## Finding the biaxial strain in the (001) plane that gives HfTaPb2O6 (P4/mmm) a chosen in-plane stress

This search asks which biaxial strain in the (001) plane gives HfTaPb2O6 (P4/mmm) an in-plane stress of 1.868 GPa, with a tolerance of 0.400 GPa. The answer comes from a series of calculations with PBEsol in VASP 6.6.1. Only -1, -0.5, +0.5 and +1 % are available as settings for the runs, and any answer must be chosen from among them.

We begin with a first run at −0.5 %, which gives −2.096 GPa. With a value that is too low, we can use what physics tells us to pick the next setting. In this case more stretching needs more tensile stress, which points toward +0.5 %, and that setting gives 1.981 GPa. The result lies within the tolerance, which means the search is finished. Reaching 1.868 GPa took two runs. By interpolating between our results, we find that exactly 1.868 GPa corresponds to about +0.472 %.